Search among crystals of space group I-4m2 that contain oxygen for a given minimum direct gap

Target: a minimum direct gap of 4.368 eV ± 0.100 eV. Candidates: 11 crystals of space group I-4m2 that contain oxygen. Method: PBE, VASP, one candidate per run. No relaxation was performed at this stage. The structures had already been relaxed with PBEsol. The candidates with their known mean atomic mass are as follows.

```
candidate   mean atomic mass (u)
Li2ScInO4                   29.7
Hf2SiSnO8                   52.6
HfGeO4                      52.5
Hf2TiSiO8                   46.7
HfTiSiSnO8                  41.8
ZrHf2SiO8                   50.4
LiCr4BiO8                   39.4
LaYV2O8                     38.1
LaNb2AgO7                   49.5
ZrHfO4                      55.6
HfSi2GeO8                   36.3
```

The choice is guided by earlier results for crystals of space group I-4m2 that contain oxygen: in most of them, a higher mean atomic mass is accompanied by a larger minimum direct gap.

1. LaYV2O8 is calculated first, giving a minimum direct gap of 2.995 eV.
2. Too low. Moving to a higher mean atomic mass, the search takes Hf2TiSiO8, whose mean atomic mass is 46.7 u, and obtains 3.796 eV.
3. Linear estimate from the last two results: a mean atomic mass of about 52.8 u. The closest candidate left is Hf2SiSnO8, at 52.6 u, which gives 3.594 eV.
4. Hf2SiSnO8 does not follow the working rule: its result lies further from the target. The mean atomic mass cannot be the whole story, so the search proceeds. Since the value lies below the target, ZrHfO4 is chosen for its higher mean atomic mass of 55.6 u. Its result is 4.349 eV.

This is the crystal that was sought, and the search ends.